Aim of this experiment: find the biaxial strain in the (001) plane that brings the band gap of W2Mo2Se5S3 (Pm) to 0.809 eV (tolerance 0.009 eV). Method: PBE+D3(BJ), as implemented in GPAW. In this protocol, the allowed settings are fixed to -2.4, -1.2, 0, +1.2 and +2.4 %. Intermediate settings cannot be run.

The starting point is 0 %, with a result of 0.728 eV. The result lies below the target. Since one run gives no direction, we probe at +1.2 % and get 0.698 eV. A straight line through the last two runs reaches the target at about −3.2 %. The nearest available setting is −2.4 %, which gives 0.806 eV. The target is reached within the tolerance after three runs, and the search is complete.